Candidates: 14 crystals that contain cobalt. Target density: 7.18 g/cm³, within 0.30 g/cm³. Method: SevenNet-l3i5 in SevenNet 0.13.0, one candidate at a time. For every candidate, the mean atomic mass is already known:

\begin{tabular}{lrr}
\hline
candidate & structure & mean atomic mass (u) \\
\hline
Sc12MnCoTe4 & P-62m & 64.65 \\
Co4SiGe3 & R3 & 60.21 \\
Co2Ni2Pt & R3m & 86.07 \\
Co2Ir & P-3m1 & 103.36 \\
TaVCo6 & P-6m2 & 73.19 \\
CoSi & CsCl type & 43.51 \\
Co2AuSn & P-6m2 & 108.39 \\
TiCoIr & Imma & 99.67 \\
Mn2CoIrGe2 & P-6m2 & 84.38 \\
CoCu2Ru & Heusler & 71.77 \\
MnCoB8 & P2/m & 20.04 \\
VCoGe & half-Heusler & 60.84 \\
CoPd & R-3m & 82.68 \\
FeCoP & Pnma & 48.58 \\
\hline
\end{tabular}

For crystals that contain cobalt, mean atomic mass and density tend to rise together. Earlier results show a higher mean atomic mass mostly paired with a higher density. This steers the choice.

The search starts with Mn2CoIrGe2. The result is 10.35 g/cm³. That is too high. The next candidate has a lower mean atomic mass: Co4SiGe3, at 60.21 u. It gives 8.28 g/cm³. A straight line through the last two results puts the target at a mean atomic mass of about 47.37 u. Of the remaining candidates, FeCoP comes nearest, at 48.58 u. It gives 7.46 g/cm³. This crystal fits the requirement. No further candidates are needed.